**Worked example: choosing from point defects in crystals that contain indium by substitution energy**

Here we search 11 point defects in crystals that contain indium for a substitution energy of 4.178 eV, allowing 0.200 eV either way. Every calculation is a MACE-MPA-0+D3(BJ) run in MACE, made for one candidate before moving on. The following table lists the change in volume per atom of the candidates, as found in earlier calculations.

| candidate | crystal structure | defect | change in volume (%) |
|---|---|---|---|
| In5AgSe4S4 | P-42m | Zr-doped, cell of 28 atoms | 0.2 |
| AlIn3O6 | R3 | Zn-doped, cell of 40 atoms | 1.9 |
| Sc2InN3 | I4/mmm | O-doped, cell of 30 atoms | -0.4 |
| InSbS | C2/m | Se-doped, cell of 36 atoms | 0.3 |
| LiInAsCl | R3m | I-doped, cell of 28 atoms | 2.1 |
| Ga3InSb2As2 | P3m1 | Be-doped, +1.6% biaxial strain in the (0001) plane, cell of 32 atoms | -0.7 |
| Ga2InAsP2 | I-4m2 | Te-doped, cell of 30 atoms | 1.6 |
| InCuSe2 | I-42d | Cd-doped, cell of 32 atoms | -0.1 |
| Na3InP2O8 | C2/m | Se-doped, cell of 42 atoms | 4.1 |
| InSe | P6_3/mmc | As-doped, cell of 32 atoms | 0.4 |
| GaInO3 | R32 | Si-doped, cell of 40 atoms | -1.2 |

In earlier results for point defects in crystals that contain indium, those with a larger change in volume per atom have mostly had a higher substitution energy, so we choose candidates with this in mind.

Starting with Be-doped Ga3InSb2As2, the calculation gives 0.979 eV.

To bring the value up, we move to Te-doped Ga2InAsP2, whose change in volume per atom of 1.6 % is larger. Its result is 0.150 eV.

The value for Te-doped Ga2InAsP2 lies further from the target than before. The change in volume per atom is evidently not all that counts, and we proceed. Since the value is too low, we choose Se-doped Na3InP2O8, with a larger change in volume per atom of 4.1 %, and obtain 4.190 eV.

With this result we have found the crystal sought, and the search ends.